Using GPAW 26.7.0 with PBE, the work function is calculated for candidates from 10 films with (0001) faces, one at a time, until one reaches 5.010 eV within 0.040 eV. The mean nearest-neighbour distance of each candidate is known from earlier calculations and is listed below.

```
candidate    crystal structure                    film  mean nearest-neighbour distance (Å)
Ti(0001)                   hcp                  18.6 Å                                 2.81
Li(0001)                   hcp                  12.7 Å                                 2.99
Te(0001)                P3_121                  15.9 Å                                 2.85
AlP(0001)                 R-3m                  13.2 Å                                 2.36
MgAl2(0001)                  –  7 Å, Al at the surface                                 2.96
Co(0001)              P6_3/mmc                  14.1 Å                                 2.45
Co2Ag(0001)                  –  7 Å, Co at the surface                                 2.72
ZnPd3(0001)           P6_3/mmc                   4.5 Å                                 2.68
Ni(0001)                   hcp                   8.2 Å                                 2.47
Ru(0001)                   hcp                  12.7 Å                                 2.61
```

In earlier work on films with (0001) faces, those with a larger mean nearest-neighbour distance were mostly found to have a smaller work function. Candidates are picked with this in mind.

Co2Ag(0001) is taken first, and its work function is 4.830 eV.

The value falls short of the target, so the next candidate should have a smaller mean nearest-neighbour distance. ZnPd3(0001), at 2.68 Å, gives 4.918 eV.

Linear estimate from the last two results: mean nearest-neighbour distance about 2.64 Å. Closest remaining candidate: Ru(0001), at 2.61 Å. Result: 4.989 eV.

This meets the target of 5.010 eV to within tolerance, and the search among the crystals ends.